### Finding the pressure that gives Rh (fcc) a target Fermi velocity

Target: a Fermi velocity of 5.94 ×10⁵ m/s for Rh (fcc), within 0.02 ×10⁵ m/s. The pressure is varied. Runs use PBE in Quantum ESPRESSO. Runs are available only at 0, 2.5, 5, 7.5 and 10 GPa.

The first run is at 0 GPa. It gives 5.85 ×10⁵ m/s.

The first run used the setting at the end of the range, and its value was too low. Only settings on one side remain. The next run uses 2.5 GPa and gives 5.93 ×10⁵ m/s. This is within the tolerance. The search ends.